**Tuning the band gap of InP (zinc blende) by adjusting the biaxial strain in the (110) plane**

The aim here is to find the biaxial strain in the (110) plane at which InP (zinc blende) has a band gap of 2.28 eV, give or take 0.02 eV, using calculations with r2SCAN0 in VASP. Only certain settings are open to the calculations here, namely -2, -1, 0, +1 and +2 %.

A first calculation at +2 % comes out at 2.12 eV. The search began at an extreme setting, and the result came out too low. That leaves settings on one side only. Trying 0 % next gives 2.45 eV. The linear estimate from the two latest runs is about +1.0 %. Running at +1 %, the nearest possible setting, gives 2.29 eV. That is within the tolerance, so the search stops here.